The task is to pick, from 11 crystals that contain caesium, one with a mean nearest-neighbour distance of 2.81 Å, allowing 0.03 Å either way. The mean nearest-neighbour distance of each candidate is calculated with PET-OMat-S in UPET 0.3.1, one at a time.

The mean atomic mass is already known for every candidate and is listed in the table below.

| candidate | mean atomic mass (u) |
|---|---|
| CsVAs2Te7 (C2) | 111.54 |
| CsMnAs (P4/nmm) | 87.59 |
| CsSnI3 (Pnma) | 126.46 |
| CsAlC2O6 (R-3) | 27.99 |
| Cs2ScInBrCl5 (I4mm) | 68.28 |
| Cs2PtI6 (Fm-3m) | 135.81 |
| Cs2Ba3Sr3 (R3m) | 117.58 |
| CsInCl2 (Cmcm) | 79.66 |
| CsRbAl2Cl6 (F-43m) | 48.50 |
| CsHg4As3 (P4/mmm) | 145.00 |
| CsLaAs (Imm2) | 115.58 |

To choose among the candidates, we relied on a trend seen in earlier results for crystals that contain caesium: a higher mean atomic mass mostly goes with a larger mean nearest-neighbour distance.

The calculation for CsLaAs, the first candidate, gives 3.15 Å. This is too high, so we next take a crystal with a lower mean atomic mass: CsMnAs, whose mean atomic mass is 87.59 u. It gives 2.82 Å. This is the crystal we were looking for, so the search ends here after two runs.